Which pressure gives SiO2 (C222_1) a lattice parameter c of 8.083 Å, within 0.030 Å? Calculations with PBEsol, carried out in the unnamed code, settle this. The accessible settings are limited to 0, 1.5, 3 and 4.5 GPa.

The initial run is made at 0 GPa and gives 8.322 Å. The value so far is too high. It is known that pressure usually shortens the lattice parameters. The next run therefore uses 3 GPa, which gives 7.917 Å.

Drawing a straight line through the two latest points places the target near 1.8 GPa. The run is made at 1.5 GPa, the nearest available setting, and gives 8.069 Å. This lies within the tolerance of the target, and the search ends.